# The band gap of crystals of space group Amm2 that contain phosphorus and a search for a chosen value

In this part I wanted to find out which of 11 crystals of space group Amm2 that contain phosphorus has a band gap of 1.6 eV, within 0.1 eV. I calculated the band gap for one candidate at a time with r2SCAN in VASP. For the geometry of each crystal I used structures relaxed earlier with PBEsol. I started from the known mean atomic mass of the candidates, listed below.

```
candidate,mean atomic mass (u)
Ga4As3P,66.83
Ga2B2PN3,29.26
Ba2Fe4P3Br3,69.22
Al3GaAsP3,39.81
GaB3P4,28.26
Al4As3P,45.46
Al4Sb3P,63.02
In4As3P,89.38
Li4Si2PN3,15.69
Ga4SbP3,61.70
Li4PC2N3,12.48
```

Since earlier results for crystals of space group Amm2 that contain phosphorus show that a higher mean atomic mass mostly means a smaller band gap, I used the mean atomic mass to decide where to look next.

I began the search with Ga4As3P and obtained 1.2 eV.

Because the result was too low, I looked for a lower mean atomic mass and chose Al4As3P at 45.46 u. I got 1.6 eV.

This crystal matches the target of 1.6 eV within the tolerance, which ended my search.